Which of 12 films with (10-10) faces has an electron affinity of 2.2 eV, to within 0.1 eV, is determined by calculating one candidate after another with PBE in Quantum ESPRESSO 7.5. The structures used here were obtained from a previous relaxation with PBEsol. The following table lists the band gap of the candidates as determined in earlier calculations.

| candidate | crystal structure | film | band gap (eV) |
|---|---|---|---|
| ScAl2N3(10-10) | – | 8 Å, Sc at the surface | 1.6 |
| CdSe(10-10) | wurtzite | 3.7 Å | 1.7 |
| SiO2(10-10) | – | 7 Å, O at the surface | 2.2 |
| InN(10-10) | wurtzite | 12.3 Å | 0.3 |
| AlAs(10-10) | wurtzite | 10.4 Å | 1.5 |
| SiC(10-10) | wurtzite | 10.7 Å, H-capped | 2.7 |
| SiGe(10-10) | wurtzite | 6.8 Å, H-capped | 1.1 |
| Sc4Ga3Bi2N9(10-10) | – | 8 Å, Bi at the surface | 0.2 |
| BP(10-10) | wurtzite | 5.5 Å | 0.9 |
| LiSbTe2(10-10) | P-3m1 | 14.8 Å | 0.8 |
| BeO(10-10) | wurtzite | 9.3 Å | 5.7 |
| InP(10-10) | wurtzite | 14.4 Å | 1.0 |

Candidates were chosen with reference to earlier results for films with (10-10) faces, which show that a larger band gap mostly goes with a smaller electron affinity.

Starting with SiO2(10-10), a value of 5.2 eV is obtained.

With the result above the target, BeO(10-10) is selected next for its larger band gap of 5.7 eV. This yields 1.4 eV.

A crystal with a smaller band gap is required because the result lies below the target. SiC(10-10), with a band gap of 2.7 eV, is calculated next and gives 2.2 eV.

This crystal is thus the one sought, and no further candidates were calculated. In total, three runs were made.